**Which pressure gives Nb (bcc) the wanted density of states near the Fermi level**

Search log for Nb (bcc): which pressure gives a density of states near the Fermi level of 1.440 states/eV per atom, with a tolerance of 0.005 states/eV per atom? Each point is a PBEsol calculation in VASP. Of all possible settings, only 0, 3, 6, 9 and 12 GPa can be used in a run.

First run at 3 GPa: 1.464 states/eV per atom. The value lies above the target. Since one run cannot tell which direction helps, a second is made at 0 GPa, with 1.488 states/eV per atom. Fitting a straight line to the last pair of runs points to about 6.0 GPa. At 6 GPa, the nearest setting on offer, the result is 1.440 states/eV per atom. That is within tolerance, so the search stops here.